# Which strain along [100] under uniaxial stress gives W2MoSi6 (C222) the volume per atom we want?

Using PBE in VASP, I look for the strain along [100] under uniaxial stress at which the volume per atom of W2MoSi6 (C222) equals 13.67 Å³, within 0.01 Å³. For this exercise, runs are possible at 0, +0.8, +1.6 and +2.4 % only.

My first run, at 0 %, gives 13.59 Å³.

The current result is too low. I use the fact that stretching a crystal usually gives it more volume to choose the side, and run +1.6 %. The result is 13.73 Å³.

By a straight line through the two most recent points, the target lies at about +0.91 %. At +0.8 %, the closest setting I can use, I get 13.66 Å³.

The result lies within the tolerance, so I am done after three runs.

All runs from this section appear in the table below, in the same order as I made them.

\begin{tabular}{lr}
\hline
strain (\%) & volume per atom (Å³) \\
\hline
0 & 13.59 \\
1.6 & 13.73 \\
0.8 & 13.66 \\
\hline
\end{tabular}